The question addressed is which biaxial strain in the (0001) plane brings the density of GaAs (wurtzite) to 4.81 g/cm³, within 0.02 g/cm³. Answers are obtained from GFN1-xTB calculations carried out in tblite 0.8.0. Within this study, a crystal can be evaluated at -2.4, -1.2, 0, +1.2 and +2.4 % only.

At 0 %, the initial calculation yields 4.99 g/cm³.
The result up to this point is too high. Given that stretching a crystal usually lowers its density, the setting +1.2 % is examined next. It gives 4.90 g/cm³.
A linear estimate from the last two runs places the target near +2.4 %. The closest setting available is +2.4 %, which yields 4.81 g/cm³.
This value satisfies the tolerance, and the search therefore ends.